**Thickness of a film with (11-20) faces as a means of fixing the mean nearest-neighbour distance of Nb2WCN2 (P3m1)**

Aim: to find the thickness of a film with (11-20) faces at which the mean nearest-neighbour distance of Nb2WCN2 (P3m1) reaches 2.10 Å, within 0.01 Å. Method: MACE-MPA-0 calculations in MACE 0.3.16. Calculations can be carried out at the following settings only: 4.4, 5.9, 7.4 and 8.8 Å.

Run 1, at 5.9 Å, gives 2.08 Å. With the result below the target and only one point available, a probe at 7.4 Å follows and yields 2.10 Å. This is within the tolerance, and the search ends.